The aim is to find, among 12 crystals of space group P-6m2, a crystal whose mean nearest-neighbour distance is 2.813 Å within 0.020 Å. We calculate one candidate after another, using optB88-vdW in CP2K 2026.2.

The mean atomic mass needs no new calculation. The values for all candidates are these:

| candidate | mean atomic mass (u) |
|---|---|
| TiMo3Se8 | 80.62 |
| WMo3Te8 | 124.37 |
| GaInSe2 | 85.62 |
| NbMoS4 | 52.85 |
| HfWN2 | 97.59 |
| Y4AsPS3 | 61.97 |
| Ga2PN | 46.11 |
| InSe | 96.90 |
| WTeSe | 130.14 |
| TiNbN2 | 42.20 |
| ZnPbTe2 | 131.94 |
| TaWTe2Se2 | 129.66 |

For crystals of space group P-6m2, earlier results suggest that the mean nearest-neighbour distance is mostly larger where the mean atomic mass is higher. We let this guide the search.

Our first choice is NbMoS4. Its mean nearest-neighbour distance is 2.455 Å. Too low, so we move to a higher mean atomic mass and try HfWN2 (97.59 u). Its result is 2.190 Å. With HfWN2, the result went away from the target, contrary to the rule of thumb. Clearly the mean atomic mass is not the whole story, but we continue. To bring the result up, we choose ZnPbTe2, whose mean atomic mass is higher at 131.94 u. The calculation gives 2.826 Å. This crystal meets the target of 2.813 Å within the tolerance, which ends the search after three runs.